**Screening crystals that contain lead by Young's modulus**

This search looks for a Young's modulus of 54.54 GPa, within 4.00 GPa, among 10 crystals that contain lead. Each candidate is calculated in turn with PET-OMat-S in UPET 0.3.1. For each candidate, the mean nearest-neighbour distance is known from previous calculations. These values are shown below.

```
candidate            structure  mean nearest-neighbour distance (Å)
HfNiPb            half-Heusler                                2.686
CdNi6Hg2Pb3              P-6m2                                2.664
Mn2PbSb                  P-6m2                                2.782
CdPbTe2                   R-3m                                3.130
Pb4TeSeS2                 P3m1                                2.887
Sn2Pb2TeSe2S              Pmmm                                3.041
Ag2GePbS4                 C2/m                                2.669
Sn3PbS4                  Pm-3m                                2.945
Fe12SnPbBi2              P-6m2                                2.554
RbPbBr3       cubic perovskite                                3.239
```

In earlier results for crystals that contain lead, a larger mean nearest-neighbour distance usually accompanies a lower Young's modulus. Candidates are chosen with this in mind.

The search begins with CdPbTe2. Its Young's modulus is 39.95 GPa.

The result is too low. We therefore pick a crystal with a smaller mean nearest-neighbour distance: Sn2Pb2TeSe2S, at 3.041 Å. It gives 56.29 GPa.

It matches 54.54 GPa within the tolerance. The search ends after two runs.